**A search of crystals that contain copper for a specified net spin moment per atom**

The aim is to find which of 9 crystals that contain copper has a net spin moment per atom of 0.34 μB within 0.04 μB. Calculations with PBEsol in VASP treat the candidates one after the other. Earlier calculations give the following values of density of states near the Fermi level for the candidates.

| candidate | structure | DOS within 0.2 eV of the Fermi level (states/eV per atom) |
|---|---|---|
| FeCu2GeS4 | I-42m | 0.323 |
| CoCu | Pmm2 | 1.090 |
| Co3NiCu3Hg | P-6m2 | 0.886 |
| CrInFeCu | P4mm | 0.918 |
| InCoCu2 | P4mm | 0.708 |
| Al3CoCu3 | R3m | 0.496 |
| Co3Ni3Cu2 | Pmm2 | 1.089 |
| CuSnO3 | R32 | 0.505 |
| Mn3Cu5Ag2 | P4/mmm | 0.599 |

Among crystals that contain copper, earlier results indicate that the density of states near the Fermi level and the net spin moment per atom mostly rise together, with a higher density of states near the Fermi level pointing to a larger net spin moment per atom. This guides the search.

1. For Co3Ni3Cu2, the first candidate, the calculation gives 0.81 μB.
2. This is too high, so we turn to a crystal with a lower density of states near the Fermi level: InCoCu2, with a density of states near the Fermi level of 0.708 states/eV per atom, gives 0.14 μB.
3. A linear estimate from the last two results places the target near a density of states near the Fermi level of 0.822 states/eV per atom. The nearest remaining candidate, Co3NiCu3Hg with 0.886 states/eV per atom, yields 0.62 μB.

The search ends here without a match. Taken together with the rule that guides the search, the results so far place the wanted crystal at a density of states near the Fermi level between 0.708 states/eV per atom and 0.886 states/eV per atom, yet none of the untried candidates lies in that range. The closest result is that of InCoCu2, with 0.14 μB.